The aim is to find, among 13 crystals that contain molybdenum, a crystal whose formation energy is -0.43 eV/atom within 0.03 eV/atom. We use MACE-MPA-0 in MACE and calculate one candidate at a time. The volume per atom of each candidate is known from previous calculations and is given in the table.

| candidate | volume per atom (Å³) |
|---|---|
| NbWMo2Ge8 (Pmmm) | 15.81 |
| HfMoN (P3m1) | 13.40 |
| TiMoN2 (P4/mmm) | 9.79 |
| TaMo3 (P2/m) | 16.31 |
| Ni6WMo (P-6m2) | 11.97 |
| ZrNb2Mo3C6 (P2/m) | 11.18 |
| CoNiMo6B6 (C2/m) | 10.28 |
| Re3Mo (Pmm2) | 15.37 |
| TiMoC2 (P4/mmm) | 10.28 |
| Al7Rh3WMo (P312) | 14.69 |
| FeMoSbP (P3m1) | 15.63 |
| Ta4Co2WMo (P4/nmm) | 15.62 |
| W4Mo (C2/m) | 15.95 |

The choice is guided by a trend seen in earlier results for crystals that contain molybdenum: a larger volume per atom mostly means a higher formation energy.

We start with TiMoN2, which gives -0.98 eV/atom. We need a higher value, so we choose Al7Rh3WMo with its larger volume per atom of 14.69 Å³. It gives -0.42 eV/atom. This crystal is the one we were looking for.